### Matching a target band gap among films that contain aluminium

The aim was to find which of 12 films that contain aluminium had a band gap of 2.56 eV, within 0.08 eV. The band gap was calculated with PBEsol in VASP 6.6.1, one candidate at a time.

Before the search, the mean nearest-neighbour distance of each candidate was known from earlier calculations. The values were these.

```
candidate	crystal structure	film	mean nearest-neighbour distance (Å)
AlGaCu2O4(10-10)	P-3m1	7.6 Å	1.86
Sc3Al2N5(100)	C2/m	17.7 Å	2.03
ZnAlPd4(100)	Pmn2_1	4.1 Å	2.52
Sc2AlGa3N6(10-10)	P31m	9.9 Å	1.92
Al2Ga3AsP4(010)	Cm	5.8 Å	2.35
TiAl2Co(11-20)	R3m	5.7 Å	2.39
Al2In3P5(11-20)	R3m	4.0 Å	2.39
Al6SeC3S2(10-10)	–	10 Å, Al at the surface	2.01
AlSb(100)	I-4m2	21.7 Å	2.81
MgAlGaO4(11-20)	R3m	6.3 Å	1.86
TiAl2CoNi2(010)	Amm2	6.2 Å	2.43
Y2ScAlN4(11-20)	R3m	4.9 Å	2.10
```

The choice of candidates followed earlier results for films that contain aluminium, in which a larger mean nearest-neighbour distance mostly came with a smaller band gap.

The search started with Al6SeC3S2(10-10), for which the result was 1.54 eV. This was too low, so a crystal with a smaller mean nearest-neighbour distance came next: MgAlGaO4(11-20), with 1.86 Å. It gave 2.57 eV. This crystal met the tolerance, and the search stopped after two runs.